The target is a formation energy of −2.08 eV/atom, within 0.02 eV/atom. The candidates are 9 crystals of space group Fdd2. One candidate at a time is calculated with PBE in Quantum ESPRESSO 7.5. The volume per atom of every candidate is known from earlier calculations. It is listed below.

\begin{tabular}{lr}
\hline
candidate & volume per atom (Å³) \\
\hline
TiSiGe & 15.13 \\
LiMnPO4 & 11.05 \\
Au2S3 & 21.58 \\
CoCuSb4 & 22.11 \\
TaVH & 11.41 \\
Au2Se3 & 24.43 \\
ZrSiGe & 17.44 \\
TiGaSb & 18.81 \\
HfSiGe & 17.06 \\
\hline
\end{tabular}

This search draws on earlier results for crystals of space group Fdd2. In those, the formation energy was mostly higher when the volume per atom was larger. The next candidate is chosen accordingly.

First, TiGaSb is calculated. It gives −0.34 eV/atom. The target is lower. Hence LiMnPO4 is tried, whose volume per atom is smaller at 11.05 Å³. Its value is −2.08 eV/atom. With this result the search is complete after two runs. This crystal is the answer.